### Crystals of space group Pm: crystal with a given maximum zone-centre phonon frequency without LO shift

Of 10 crystals of space group Pm, one with a maximum zone-centre phonon frequency without LO shift of 356.9 cm⁻¹, within 8.0 cm⁻¹, is sought. Each candidate is calculated in turn with PET-OMat-S+D3(BJ) in UPET 0.3.1.

For each candidate, the bulk modulus is already available from earlier calculations:

\begin{tabular}{lr}
\hline
candidate & bulk modulus (GPa) \\
\hline
GeSnSe2S2 & 38 \\
Zn3Cd3Te4S2 & 48 \\
Mg3HgSe4 & 49 \\
Sb4Te5S & 35 \\
Si5SnN8 & 169 \\
HfPtSe2S2 & 42 \\
Bi2Sb2Te3Se3 & 34 \\
Mg3HgSeS3 & 55 \\
In4TeSe2S & 26 \\
Mo4Te3SeS4 & 51 \\
\hline
\end{tabular}

Among crystals of space group Pm, a higher bulk modulus has mostly gone with a higher maximum zone-centre phonon frequency without LO shift in earlier results. The choice of candidate follows this trend.

For Bi2Sb2Te3Se3, the first candidate, the maximum zone-centre phonon frequency without LO shift is 170.8 cm⁻¹. Too low, so a crystal with a higher bulk modulus is next: Mg3HgSeS3, with bulk modulus 55 GPa. It gives 355.1 cm⁻¹. This crystal is the one sought, and the search ends.